Which crystal has a band gap of 0.610 eV, within 0.070 eV? There are 11 crystals that contain cadmium to choose from. We calculate the band gap for one at a time, with PBE in Quantum ESPRESSO 7.5. The structures used here come from an earlier relaxation with PBEsol.

We start from the mean atomic mass, which is known for all candidates:

| candidate | structure | mean atomic mass (u) |
|---|---|---|
| Cd2SeS | P3m1 | 84 |
| Mg3CdO4 | Amm2 | 31 |
| Mg3CdTeSeS2 | Pmm2 | 57 |
| CdO | rock salt | 64 |
| K4ZnCd3O6 | P1 | 47 |
| Ba2CdHgS4 | Pmn2_1 | 89 |
| Cd2SeS | P4/mmm | 84 |
| CdSiO3 | R32 | 38 |
| MgCd3O4 | Pm-3m | 53 |
| LaCdCuAu | F-43m | 128 |
| Cd4HgS5 | P3m1 | 81 |

Among crystals that contain cadmium, a higher mean atomic mass mostly goes with a smaller band gap. This is known from earlier results, and it guides our choice.

1. First we calculate CdSiO3. This gives 1.782 eV.
2. Too high. We move to a higher mean atomic mass and choose Cd4HgS5 (81 u). This gives 0.561 eV.

This is the crystal sought. We found it after two runs.